At which biaxial strain in the (001) plane does PtO2 (Pnnm) have a minimum optical phonon frequency of 177.9 cm⁻¹, to within 0.8 cm⁻¹? We address this with PET-OMat-S calculations in UPET 0.3.1. Calculations could be carried out at -2.4, -1.2, 0, +1.2 and +2.4 % and at no other settings.

Run one is at 0 %, with a result of 170.8 cm⁻¹. The result is below the target. With only one point, the direction is unknown. A run at +2.4 % gives 162.2 cm⁻¹.

Fitting a straight line to the last two runs points to about -2.0 %. We take -2.4 % as the nearest option. The result is 178.0 cm⁻¹. The result falls within the tolerance. In total, the search took three runs.